# Finding the pressure at which ZrHf2TiO8 (Cm) reaches a target minimum direct gap

Target: a minimum direct gap of 3.65 eV ± 0.01 eV for ZrHf2TiO8 (Cm). Runs with r2SCAN in GPAW 26.7.0 vary the pressure until the target is met. Runs are possible only at 0, 2, 4 and 8 GPa.

At 0 GPa, the first result is 3.53 eV.

The opening run takes an extreme setting. Its value comes out too low, so only the settings on one side stay in play. Next is 4 GPa, which gives 3.59 eV.

The linear estimate from the last two runs is about 8.0 GPa. We run at 8 GPa, the closest available setting, and get 3.65 eV.

The value falls within the tolerance. No further run is needed.